**Finding a target surface energy among films with (11-20) faces**

Calculations with r2SCAN+rVV10 in the unnamed code, one candidate at a time, should find which of 13 films with (11-20) faces has a surface energy of 2.407 J/m² within 0.100 J/m². For each candidate, the mean nearest-neighbour distance is already known from earlier calculations:

```json
[
  {"candidate": "HgZnTe2(11-20)", "crystal structure": "R3m", "film": "6.8 Å", "mean nearest-neighbour distance (Å)": 2.65},
  {"candidate": "NbN(11-20)", "crystal structure": "WC type", "film": "8.8 Å", "mean nearest-neighbour distance (Å)": 2.15},
  {"candidate": "SiC2(11-20)", "crystal structure": "P3m1", "film": "8.8 Å", "mean nearest-neighbour distance (Å)": 1.66},
  {"candidate": "GaInAs2(11-20)", "crystal structure": "P3m1", "film": "10.4 Å", "mean nearest-neighbour distance (Å)": 2.50},
  {"candidate": "Al4SbAsP2(11-20)", "crystal structure": "R3m", "film": "8.0 Å", "mean nearest-neighbour distance (Å)": 2.39},
  {"candidate": "NaCoO2(11-20)", "crystal structure": "R-3m", "film": "10.1 Å", "mean nearest-neighbour distance (Å)": 1.98},
  {"candidate": "WSiC2(11-20)", "crystal structure": "P3m1", "film": "4.6 Å", "mean nearest-neighbour distance (Å)": 1.87},
  {"candidate": "LaY3O6(11-20)", "crystal structure": "P3m1", "film": "3.7 Å", "mean nearest-neighbour distance (Å)": 2.14},
  {"candidate": "MgZn3O4(11-20)", "crystal structure": "P3m1", "film": "4.9 Å", "mean nearest-neighbour distance (Å)": 1.90},
  {"candidate": "ZnInAsTe(11-20)", "crystal structure": "R3m", "film": "6.4 Å", "mean nearest-neighbour distance (Å)": 2.52},
  {"candidate": "MgZnO2(11-20)", "crystal structure": "R3m", "film": "4.8 Å", "mean nearest-neighbour distance (Å)": 1.89},
  {"candidate": "TaWC(11-20)", "crystal structure": "P3m1", "film": "4.6 Å", "mean nearest-neighbour distance (Å)": 2.08},
  {"candidate": "Pb5Te3Se2(11-20)", "crystal structure": "R-3m", "film": "4.5 Å", "mean nearest-neighbour distance (Å)": 2.93}
]
```

To choose among the candidates, the search uses what earlier results show for films with (11-20) faces, namely that a larger mean nearest-neighbour distance mostly comes with a lower surface energy.

The first candidate, Pb5Te3Se2(11-20), gives 0.340 J/m².

This is too low, so the next candidate has a smaller mean nearest-neighbour distance: Al4SbAsP2(11-20), with 2.39 Å. It gives 0.868 J/m².

A smaller mean nearest-neighbour distance should raise the value, so we try MgZn3O4(11-20) (1.90 Å) and find 1.449 J/m².

Too low, so we pick a crystal with a smaller mean nearest-neighbour distance, namely SiC2(11-20) at 1.66 Å. It yields 2.560 J/m².

Too high, so we pick a crystal with a larger mean nearest-neighbour distance, namely WSiC2(11-20) at 1.87 Å. It yields 2.418 J/m².

This value meets the target of 2.407 J/m², so the search has found its crystal.